Of 13 crystals of space group P6_3/mmc, I want the one whose density is 3.6 g/cm³, within 0.4 g/cm³. Calculations with PBE in Quantum ESPRESSO 7.5 are done for one candidate at a time.

The following table gives the known mean atomic mass for every candidate.

<table>
<tr><th>candidate</th><th>mean atomic mass (u)</th></tr>
<tr><td>YTiO3</td><td>37.0</td></tr>
<tr><td>Ta3AlC2</td><td>99.0</td></tr>
<tr><td>Zr2AlC</td><td>55.4</td></tr>
<tr><td>RuWN2</td><td>78.2</td></tr>
<tr><td>Ti3AlB2</td><td>32.0</td></tr>
<tr><td>TiCuAs</td><td>62.1</td></tr>
<tr><td>ScAu3</td><td>159.0</td></tr>
<tr><td>WAs2</td><td>111.2</td></tr>
<tr><td>AlSb</td><td>74.4</td></tr>
<tr><td>Hf4AlC3</td><td>97.1</td></tr>
<tr><td>CsMgBr3</td><td>79.4</td></tr>
<tr><td>Sc2In</td><td>68.2</td></tr>
<tr><td>CoSi</td><td>43.5</td></tr>
</table>

For crystals of space group P6_3/mmc, earlier results suggest that a higher mean atomic mass mostly goes with a higher density, and the choice of candidates follows this.

The calculation for ScAu3, the first candidate, gives 14.3 g/cm³. Since the value is too high, a lower mean atomic mass is needed. TiCuAs has 62.1 u and gives 6.8 g/cm³. Too high, so I pick Ti3AlB2, whose mean atomic mass is lower at 32.0 u. Its result is 3.8 g/cm³. That matches the target of 3.6 g/cm³, and the search stops after three runs.